The aim is to find, among 11 crystals of three elements, one with a volume per atom of 17.28 Å³ to within 0.50 Å³. Candidates are calculated one after another using PBE in CP2K. Known values of the mean atomic mass for all candidates appear in the table below.

| candidate | structure | mean atomic mass (u) |
|---|---|---|
| ScNbO4 | P-4m2 | 33.64 |
| NbZnNi2 | P4/mmm | 68.92 |
| LiCd2Pt | Heusler | 106.71 |
| NaCuO | P4/mmm | 34.18 |
| Ba2SeI2 | Ibam | 121.49 |
| Zn6TeS5 | P3m1 | 56.68 |
| IrWO5 | I4mm | 65.15 |
| ZnSiCl6 | R-3 | 38.27 |
| Si2Ge2Sn | R3m | 64.03 |
| HfTiSi4 | F222 | 56.45 |
| CdTiO3 | cubic perovskite | 41.65 |

For crystals of three elements, earlier results indicate that the volume per atom is mostly larger where the mean atomic mass is higher. This trend guides the choice.

The search starts with HfTiSi4, whose volume per atom is found to be 15.27 Å³.

The value is below the target. Moving to a higher mean atomic mass, the search turns to IrWO5 (65.15 u), which gives 17.15 Å³.

Since its value falls within the tolerance, this crystal is the one sought.